SrSnO3 (I4/mcm): the share of Sr replaced by Ba that gives a lattice parameter a of 5.87 Å within 0.01 Å is sought. Each run uses MACE-MPA-0 in MACE. Only 0, 25, 75 and 100 % are open for calculation.

At 100 % the result is 5.92 Å.

Too high on the first run, which already used an extreme setting. The search can only continue on the opposite side. 75 % gives 5.87 Å.

5.87 Å at 75 % is within tolerance. Search closed after two runs.